# The pressure at which Al3O4 (Imma) reaches a target lattice parameter a

This section searches for the pressure that brings the lattice parameter a of Al3O4 (Imma) to 5.4676 Å, within 0.0030 Å. All runs use r2SCAN in the unnamed plane-wave code. Only the settings 0, 1.5, 3 and 6 GPa are open to us for calculations.

We begin with a run at 0 GPa, which gives 5.4825 Å. So far the result is too high. We know that pressure usually shortens the lattice parameters. This points to 3 GPa, which yields 5.4539 Å. We fit a straight line to the last two runs and find the target at roughly 1.6 GPa. Running at 1.5 GPa, the nearest available setting, gives 5.4678 Å. This meets the target of 5.4676 Å within the tolerance, and the search finishes after three runs.

Here are all the runs described above, listed from first to last:

| pressure (GPa) | a (Å) |
|---|---|
| 0 | 5.4825 |
| 3 | 5.4539 |
| 1.5 | 5.4678 |